Finding the biaxial strain in the (001) plane that gives NbCoSb (half-Heusler) a target density

At which biaxial strain in the (001) plane does the density of NbCoSb (half-Heusler) come to 8.595 g/cm³, within 0.010 g/cm³? Calculations with PBEsol in VASP answer the question. Runs exist only at the following settings: 0, +0.8, +1.6 and +2.4 %.

The first run, at 0 %, gives 8.853 g/cm³.

The value so far is too high. Since stretching a crystal usually lowers its density, the search moves to +0.8 %, which gives 8.767 g/cm³.

Drawing a straight line through the last two results, we expect the target at about +2.40 %. The run at +2.4 %, the nearest option, yields 8.595 g/cm³.

This value falls within the tolerance of the target, so the search ends here after three runs.